At which share of In replaced by Al does GaInSb2 (Cm) reach a volume per atom of 30.865 Å³, within 0.100 Å³? We determine this by PBEsol calculations with VASP. In this protocol, the allowed settings are fixed to 0, 25, 50, 75 and 100 %. Intermediate settings cannot be run.

At 75 %, the first calculation gives 29.542 Å³. This is too low, and one point alone does not tell us which way to move. The second run, at 50 %, gives 30.230 Å³. From a linear estimate through the two most recent runs, the target should lie at about 27 %. The next run is at 25 %, the nearest available setting, and gives 30.910 Å³. That is close enough to the target, and no further run is needed.